Tuning the ionisation energy of Ga3AlAs4 (Cm) by thickness of a film with (010) faces

Aim: find the thickness of a film with (010) faces at which Ga3AlAs4 (Cm) has an ionisation energy of 5.39 eV, within 0.02 eV. The runs use LDA in VASP. Worth bearing in mind that runs are limited to 4, 6, 7.9 and 9.9 Å.

We begin at 7.9 Å, which gives 5.47 eV. The value is above the target. With only one point the direction is unknown, so we try 6 Å, which gives 5.55 eV. The change was in the wrong direction, so 9.9 Å, on the opposite side, is tried next. It gives 5.39 eV. This meets the target of 5.39 eV to within the tolerance, and the search ends.